**SiC (zinc blende): setting the band gap by shear strain between [001] and [110]**

We look for the shear strain between [001] and [110] that gives SiC (zinc blende) a band gap of 1.32 eV, to within 0.02 eV. Each run is a PBE calculation in PySCF. Before these calculations, the crystal structures had been relaxed with another method, PBEsol. We may pick from 0, +1.8, +3.6 and +5.4 %. No other setting can be run.

First try: 0 %. This gives 1.55 eV. Because the first run sat at the end of the range and came out too high, only one side can be searched. +1.8 % is tried next. It yields 1.45 eV. A straight line through the last two runs reaches the target near +4.1 %. The closest available setting is +3.6 %. It gives 1.33 eV. It meets the tolerance. In total the search took three runs.